Calculations with PBE in CP2K 2026.2 are used to find the thickness of a film with (110) faces at which the minimum direct gap of AgGaS2 (I-42d) comes to 2.043 eV, within 0.050 eV. The available runs cover 4.1, 6.1, 8.2 and 10.2 Å and nothing in between.

The search opens at 10.2 Å, where the result is 1.601 eV. With the first run at an extreme setting already falling short, the search can move in one direction only. It continues with 6.1 Å and obtains 2.009 eV. The value meets the target of 2.043 eV within the tolerance. The search is complete after two runs.